Screening of crystals of space group Fmm2 for a target Young's modulus

It is to be found which of 8 crystals of space group Fmm2 reaches a Young's modulus of 42.48 GPa to within 3.00 GPa. For this, PBEsol calculations in VASP 6.6.1 are run on one candidate at a time.

Below, the candidates are listed together with their mean nearest-neighbour distance, known from earlier calculations.

| candidate | mean nearest-neighbour distance (Å) |
|---|---|
| Si3Pb | 2.4257 |
| Cs2TeBr3Cl3 | 2.8694 |
| Zn2Cd2SeS3 | 2.3973 |
| Si3Sn | 2.4147 |
| Si3Ge | 2.3611 |
| Na4Mg2Se3S | 2.6766 |
| Na4Mg2SeS3 | 2.6382 |
| Mg2Hg2SeS3 | 2.4876 |

The selection is guided by a trend seen in earlier results for crystals of space group Fmm2: where the mean nearest-neighbour distance is larger, the Young's modulus is mostly lower. A first calculation was made for Si3Pb, giving 75.19 GPa. Since the result was too high, Na4Mg2SeS3 was chosen next for its larger mean nearest-neighbour distance of 2.6382 Å. A value of 32.39 GPa was obtained. To bring the result up, a candidate with a smaller mean nearest-neighbour distance is needed. The next calculation is for Mg2Hg2SeS3, with a mean nearest-neighbour distance of 2.4876 Å, and gives 43.92 GPa. This crystal is therefore taken to be the one sought, and the search is concluded after three runs.